Adjusting the biaxial strain in the (001) plane to reach a set density in CrW2MoC4 (Pmm2)

Using PBEsol in VASP, we determined the biaxial strain in the (001) plane required for the density of CrW2MoC4 (Pmm2) to equal 12.21 g/cm³ within 0.01 g/cm³. Runs are available at -1.5, -1, -0.5 and 0 % and at no other settings.

We began at -0.5 %, which yielded 12.04 g/cm³. The next setting, -1 %, was selected on physical grounds: the value so far was too low, and stretching a crystal usually lowers its density. This run gave 12.12 g/cm³. A linear estimate based on the last two runs places the target near -1.56 %. We therefore calculated at -1.5 %, the closest available setting, and obtained 12.20 g/cm³. With this value inside the tolerance, the search was concluded.